To find the share of In replaced by Ga that gives In4SbP3 (P-43m) a mean nearest-neighbour distance of 2.456 Å (within 0.006 Å), I ran a series of PBE calculations in VASP 6.6.1. Runs can be set up at 0, 25, 50, 75 and 100 %, but not at any setting other than these.

A first run at 75 % comes out at 2.471 Å. This is too high. One run does not show which direction to move in, so the second run is at 25 %, giving 2.529 Å.

That step went the wrong way. On the other side, at 100 %, the calculation gives 2.443 Å. The neighbouring settings 75 % and 100 % give results on either side of 2.456 Å, but both miss the tolerance, and there is nothing in between to try. The better of the two is 100 %, with 2.443 Å. Linear interpolation between them suggests the target would be reached at about 88 %.